At which strain along [010] under uniaxial stress does the uniaxial stress of GaInAsN (Pm) reach -0.57 GPa, within 0.10 GPa? Runs with PBEsol in VASP 6.6.1 answer this. Only the settings -1, -0.5, +0.5 and +1 % are available for calculation, and no values in between can be run.

A first run at +0.5 % yields 0.52 GPa. It is known that more stretching needs more tensile stress. Because the current value is too high, the next run used -1 % and obtained -1.03 GPa.

By a straight line through the last two runs, the target lies at about -0.55 %. Taking the nearest setting, -0.5 %, the result is -0.52 GPa. That result is within the tolerance, and the search stops after three runs.

All runs are collected in the following table in the order they were carried out.

| strain (%) | uniaxial stress (GPa) |
|---|---|
| 0.5 | 0.52 |
| -1 | -1.03 |
| -0.5 | -0.52 |